For 14 crystals of space group Pm that contain phosphorus, the task is to find one whose formation energy equals -0.3199 eV/atom within 0.0200 eV/atom, by calculating the formation energy of single candidates in GPAW 26.7.0 with r2SCAN. For guidance, the mean atomic mass of every candidate, known in advance, is tabulated below.

| candidate | mean atomic mass (u) |
|---|---|
| In6As5P | 91 |
| Al4Sb2AsP | 57 |
| In4AsP3 | 78 |
| AlIn7Sb2P6 | 79 |
| In4SbAs2P | 95 |
| Al5InP4N2 | 33 |
| Al5In3Sb3As2P3 | 68 |
| Al5InAs5P | 55 |
| Al2AsP | 40 |
| B12BiSb2As3P6 | 41 |
| In6As4PN | 86 |
| Al3InPN3 | 34 |
| Nb2VPO10 | 31 |
| Al6As5P | 47 |

The choice of candidates is guided by earlier results for crystals of space group Pm that contain phosphorus, in which a higher mean atomic mass mostly goes with a higher formation energy.

The search begins with Al5InP4N2, giving -0.6890 eV/atom.

As the last result is too low, Al5InAs5P, with a higher mean atomic mass (55 u), was calculated next and gave -0.5959 eV/atom.

Being below the target, the result points to a higher mean atomic mass. For Al5In3Sb3As2P3 (mean atomic mass 68 u), the calculation gave -0.3990 eV/atom.

A straight line through the last two results put the target at a mean atomic mass of about 73 u. Of the remaining candidates, In4AsP3 came nearest (78 u) and gave -0.3794 eV/atom.

To bring the value up, the next pick had a higher mean atomic mass. It was AlIn7Sb2P6, whose mean atomic mass was 79 u, and the result was -0.3329 eV/atom.

The target of -0.3199 eV/atom is thereby met within the tolerance, and this crystal is identified as the one sought.